For Cd5SeS4 (R3m), the biaxial strain in the (10-10) plane is adjusted until the calculated in-plane stress lies within 0.10 GPa of 1.27 GPa. All runs use PBEsol in VASP. Runs can be performed at -1.6, -0.8, +0.8 and +1.6 %, and at no other setting.

Starting at −1.6 %, the result is −1.26 GPa.

The current result is too low, and more stretching needs more tensile stress. The search therefore moves to −0.8 %. Result: −0.63 GPa.

A straight line through the last two runs reaches the target at about +1.61 %. The nearest available setting is +1.6 %, which gives 1.25 GPa.

With this result the target of 1.27 GPa is reached within the tolerance, and the search stops.